The aim was to find the strain along [110] under uniaxial stress at which the transverse strain of BaIn2AgIr (I4mm) reached 0.162 %, within 0.040 %. This was done with r2SCAN calculations in VASP. Runs were possible at -1, -0.5, +0.5 and +1 % and at no intermediate or further settings.

Starting at +1 %, the first result was -0.339 %. Because a crystal that is stretched in one direction usually shrinks across it, and the value obtained so far was too low, the appropriate next setting was +0.5 %. It gave -0.149 %.

A straight line through the last two runs reached the target at about -0.32 %. The nearest available setting was -0.5 %, which gave 0.176 %. This was within the tolerance, and the search ended there.